Goal of this workflow: a minimum direct gap of 0.86 eV (within 0.02 eV) for Ga4In4Se7S (Pm), reached by adjusting the strain along [010] under uniaxial stress. Each run is an r2SCAN+D3(BJ) calculation in VASP 6.6.1. The settings available for a run are -2.4, -1.2, 0, +1.2 and +2.4 %, and nothing in between.

The first run, at +2.4 %, gives 0.77 eV. With the first run at the end of the range already too low, every remaining candidate lies on one side. The workflow picks 0 % and obtains 0.94 eV.

A linear estimate from the last two runs suggests +1.1 %. The nearest setting on offer is +1.2 %, and it gives 0.85 eV. Since the value is within the tolerance, the workflow stops at this point.